Among 10 crystals that contain magnesium, we look for a volume per atom of 22.08 Å³ within 0.50 Å³, running r2SCAN calculations in VASP 6.6.1 for one candidate at a time.

Below, we list the mean atomic mass of each candidate, available before the search.

```json
[
  {"candidate": "YMgAu", "structure": "P-62m", "mean atomic mass (u)": 103},
  {"candidate": "MgSnP", "structure": "P4/nmm", "mean atomic mass (u)": 58},
  {"candidate": "MgCrO4", "structure": "I4_1/amd", "mean atomic mass (u)": 23},
  {"candidate": "MgIn3", "structure": "Cu3Au type", "mean atomic mass (u)": 92},
  {"candidate": "Mg5TeSeS3", "structure": "Cm", "mean atomic mass (u)": 42},
  {"candidate": "MgTiAl2O6", "structure": "P4/mmm", "mean atomic mass (u)": 22},
  {"candidate": "MgZnO2", "structure": "Pmmn", "mean atomic mass (u)": 30},
  {"candidate": "MgCdSn2O4", "structure": "Pm", "mean atomic mass (u)": 55},
  {"candidate": "MgIn2O4", "structure": "spinel", "mean atomic mass (u)": 45},
  {"candidate": "MgZn3S4", "structure": "Pm", "mean atomic mass (u)": 44}
]
```

Earlier results for crystals that contain magnesium show that those with a higher mean atomic mass mostly have a larger volume per atom, and this guides the choice.

The first candidate is MgIn2O4, and its volume per atom comes out at 12.81 Å³. To bring the value up, we take MgIn3, a crystal with a higher mean atomic mass of 92 u. The result is 24.19 Å³. Too high. We therefore turn to MgSnP, whose mean atomic mass is lower at 58 u, and obtain 22.55 Å³. With this result the crystal matches 22.08 Å³, and the search stops after three runs.